The question was which of 11 crystals that contain aluminium would give an effective electron mass of 0.457 mₑ, with a tolerance of 0.040 mₑ. Candidates were calculated one after the other with PBEsol in FLEUR. Before these calculations, the structures were relaxed with r2SCAN. The table below gives the band gap for each candidate, taken from calculations made earlier.

| candidate | band gap (eV) |
|---|---|
| La2AlInO6 (R-3) | 4.104 |
| Sc3AlInN5 (Cmcm) | 0.428 |
| Al3GaSbAs3 (R3m) | 0.533 |
| InAlSb2 (R3m) | 0.310 |
| AlGaTe5 (I-4) | 1.273 |
| LiHfAlPd (F-43m) | 0.800 |
| HfAlAu (half-Heusler) | 0.649 |
| ScAlO3 (I4/mcm) | 2.776 |
| Sc2Al2InN5 (C2/m) | 1.379 |
| SrAlSnH (P3m1) | 0.577 |
| AlCdNO (Pmc2_1) | 0.723 |

The choice of the next candidate followed earlier results for crystals that contain aluminium, in which a larger band gap was mostly accompanied by a larger effective electron mass. The calculation for the first candidate, HfAlAu, gave 0.315 mₑ. The result was below the target, and we moved to a larger band gap with AlGaTe5 (1.273 eV), which gave 0.422 mₑ. This crystal met the requirement, and no further candidates were checked.